Search over share of Al replaced by In for the lattice parameter a of Sc2Al (P6_3/mmc)

Sc2Al (P6_3/mmc): the share of Al replaced by In that gives a lattice parameter a of 4.8967 Å within 0.0020 Å is sought. Each run uses PET-OMat-S in UPET 0.3.1. The grid of settings is fixed at 0, 8.33, 16.67 and 25 %, so every run has to use one of these.

The starting run, at 8.33 %, yields 4.9098 Å. The value is above target. To find the direction, a second run at 16.67 % gives 4.9230 Å. The last two runs put the target at about 0.1 % on a straight line. The closest setting, 0 %, gives 4.8968 Å. This is within tolerance of the target, so the search ends.